**Tuning the density of states near the Fermi level of WSi2 (I4/mmm) through the thickness of a film with (100) faces**

Which thickness of a film with (100) faces gives WSi2 (I4/mmm) a density of states near the Fermi level of 0.86 states/eV per atom? We accept any result within 0.02 states/eV per atom. To find out, we run PBE calculations in Quantum ESPRESSO. Keep in mind that only a few settings are available. They are 4.8, 6.5, 8.1 and 9.7 Å.

Our starting point is 9.7 Å. There the calculation gives 0.53 states/eV per atom.

A result that is too low at the outermost setting leaves only one direction open. The subsequent run therefore used 8.1 Å, for which the value was 0.58 states/eV per atom.

The last step went the right way. It did not go far enough. So we continue to 6.5 Å, which gives 0.71 states/eV per atom.

We moved in the right direction, but not far enough. The next run is further on, at 4.8 Å. It gives 0.86 states/eV per atom.

This result is within the tolerance. No more runs are needed.

Here are all the runs from this text, one per row, in the order they were made.

| thickness (Å) | DOS within 0.2 eV of the Fermi level (states/eV per atom) |
|---|---|
| 9.7 | 0.53 |
| 8.1 | 0.58 |
| 6.5 | 0.71 |
| 4.8 | 0.86 |